# Finding the pressure at which Na2HgGeO4 (Pmm2) has the desired volume per atom

For Na2HgGeO4 (Pmm2), the pressure is sought at which the volume per atom equals 11.966 Å³ to within 0.030 Å³. The calculations use PBE in SIESTA. Runs can be carried out at the following settings only: 0, 1.5, 3 and 4.5 GPa.

At 3 GPa, the first calculation yields 12.129 Å³. The value obtained is too high. Physically, pressure lowers the volume per atom. The search accordingly proceeds to 4.5 GPa, with a result of 11.963 Å³. The target is 11.966 Å³, and this result falls within the tolerance. The search ends after two runs.